The question was at which biaxial strain in the (010) plane the volume per atom of MgZnO2 (Pmmn) reaches 9.34 Å³, within 0.02 Å³. We answered it with PBEsol calculations in VASP 6.6.1. Calculations could be set up at -2, -1, 0, +1 and +2 % and at no other settings.

The search began at +2 %. The result was 9.76 Å³. Because stretching a crystal usually gives it more volume and the last result was too high, the next setting followed directly: 0 %. Its run gave 9.55 Å³. Drawing a straight line through the last two results put the target near -2.0 %. The closest setting we could use was -2 %. It gave 9.35 Å³. This was within the tolerance, so the search ended after three runs.